# Finding the pressure that gives KSnI3 (cubic perovskite) a target density

The aim is to find the pressure that brings the density of KSnI3 (cubic perovskite) to 4.572 g/cm³, with a tolerance of 0.060 g/cm³. Runs were done with PBEsol in VASP. Apart from 0, 2, 4, 6 and 8 GPa, no settings are accessible to the runs.

The initial run was done at 0 GPa and yields 3.864 g/cm³. The value so far is too low. Since pressure raises the density, the next run uses 2 GPa, which gives 4.250 g/cm³. The linear estimate based on the last two points is about 3.7 GPa. Since 4 GPa is the nearest setting that can be used, it was run next and yields 4.537 g/cm³. That lies within the tolerance, and no further runs were needed.